**Search over strain along [100] under uniaxial stress for a target volume per atom of SiGe3O8 (C2/m)**

For SiGe3O8 (C2/m), the strain along [100] under uniaxial stress is sought at which the volume per atom equals 9.10 Å³ to within 0.01 Å³. The runs were made in LAMMPS 22 Jul 2025 with rigid-ion Morse. The runs are limited to -2.4, -1.6, -0.8 and 0 %, and no other settings can be calculated.

A first run was made at 0 %, giving 9.14 Å³. Because stretching a crystal usually gives it more volume, a value that is too high indicates on which side the next setting should lie. The run is therefore made with -1.6 %. It gives 9.07 Å³. A linear estimate from the last two runs places the target near -0.91 %. The closest available setting is -0.8 %, where 9.10 Å³ was obtained. As the target is reached within the tolerance, the search is stopped. Three runs were made in all.